Target: a band gap of 4.087 eV (within 0.010 eV) for Al2O3 (C2/m). The strain along [010] under uniaxial stress is varied and each setting is calculated with PBEsol in CP2K 2026.2. Before these calculations, all structures had been relaxed with PBE. Calculations are available only at 0, +1.5, +3 and +4.5 %.

The search begins at 0 % with a result of 4.315 eV. Because the first run, at the end of the range, gave too high a value, all remaining candidates lie on one side. The next is +1.5 %, with a result of 4.240 eV. By linear estimate from the last two runs, the target lies near +4.6 %. The run at +4.5 %, the closest setting available, gives 4.090 eV. This is within the tolerance of the target, and the search ends after three runs.